### Selecting from crystals of space group Pm-3m that contain selenium by band gap

Among 11 crystals of space group Pm-3m that contain selenium, the aim is a band gap of 1.0 eV within 0.1 eV. Candidates are calculated one after another with HSE06@PBE in GPAW 26.7.0. Geometries come from an earlier relaxation with PBEsol.

For each candidate, the table gives the known mean atomic mass.

```
candidate,mean atomic mass (u)
Sr3CaSe4,77
Li8Se3O,26
Ca4Se3S,54
Ca4SeO3,36
Cs2HgSe,136
Sr4SeO3,60
Sr3PbSe4,98
Ca4Se3O,52
Na8Se3O,36
Na8Se3S,38
Ba4SeO3,85
```

Since earlier results for crystals of space group Pm-3m that contain selenium show a smaller band gap mostly where the mean atomic mass is higher, the candidates are chosen with this in mind. For Ca4Se3S, the first candidate, the result is 3.1 eV. For Cs2HgSe, chosen for its higher mean atomic mass of 136 u after a result that was too high, the calculation gives 1.0 eV. With this crystal found, the search is complete after two runs.